The question is which of 10 films with (110) faces has a work function of 4.869 eV, within 0.030 eV. The work function is calculated with PBE in GPAW, one candidate at a time. Earlier calculations give the mean nearest-neighbour distance of each candidate, listed in the table below.

| candidate | crystal structure | film | mean nearest-neighbour distance (Å) |
|---|---|---|---|
| AlCo(110) | CsCl type | 12.1 Å | 2.445 |
| Tl2BiAs(110) | – | 9 Å, Bi at the surface | 2.764 |
| Zn2NiCu(110) | – | 8 Å, Ni at the surface | 2.520 |
| AgAu(110) | P4/mmm | 6.2 Å | 2.903 |
| NbMn2Al(110) | Heusler | 4.2 Å | 2.466 |
| CaLi2Si(110) | P4/mmm | 5.0 Å | 2.709 |
| GaCo(110) | – | 12 Å, Ga at the surface | 2.463 |
| TiVGe4(110) | F222 | 4.3 Å | 2.591 |
| AlCuSn(110) | – | 8 Å, Sn at the surface | 2.510 |
| NiPtSi(110) | half-Heusler | 5.9 Å | 2.361 |

Within films with (110) faces, those with a larger mean nearest-neighbour distance have mostly shown a smaller work function in earlier results, and the selection follows this rule.

1. The first candidate is AgAu(110), with a work function of 4.636 eV.
2. The next candidate, Tl2BiAs(110), has a smaller mean nearest-neighbour distance of 2.764 Å, chosen because the last result was too low. Its result is 3.983 eV.
3. With Tl2BiAs(110), the result moved the wrong way, a sign that the mean nearest-neighbour distance does not determine everything. The search proceeds nonetheless. With the result below the target, the search moves to a smaller mean nearest-neighbour distance and takes NbMn2Al(110) (2.466 Å), which gives 4.341 eV.
4. The value is too low, which points to a smaller mean nearest-neighbour distance. The next candidate, NiPtSi(110) at 2.361 Å, gives 4.851 eV.

The search therefore ends here, with this crystal as the one sought.